The biaxial strain in the (110) plane that gives TiN (rock salt) a chosen mean nearest-neighbour distance

For TiN (rock salt), the mean nearest-neighbour distance depends on biaxial strain in the (110) plane. The aim is a value of 2.1295 Å, within 0.0010 Å. The calculations are done with MEAM in LAMMPS. The settings at which a calculation may be performed are restricted to -1.5, 0, +1.5 and +3 %.

At 0 %, the first run yields 2.1260 Å. So far the result was too low. It is known that stretching a crystal usually moves its atoms apart. That pointed to +3 % as the next setting. The run gave 2.1405 Å. One result is above the target, the other below. They come from 0 % and +3 %. The next run is at +1.5 %, and it yields 2.1323 Å. No setting meets the target of 2.1295 Å. The target lies between the results for 0 % and +1.5 %. These two settings are neighbours. Neither result is within the tolerance. The closest is +1.5 %, at 2.1323 Å. A straight line between the two results reaches 2.1295 Å at about +0.8 %.